Tuning the volume per atom of C4S3N5 (P-1): a search over pressure

Runs with r2SCAN+D3(BJ) in the unnamed code are used to determine the pressure at which C4S3N5 (P-1) has a volume per atom of 12.82 Å³, within 0.09 Å³. Results can only be obtained for 0, 1, 2 and 4 GPa.

A first run at 0 GPa yields 13.52 Å³.

At this stage the result is too high. It is known that pressure lowers the volume per atom, so the search moved to 1 GPa, which gave 12.83 Å³.

The result is within the tolerance, and no further runs are needed.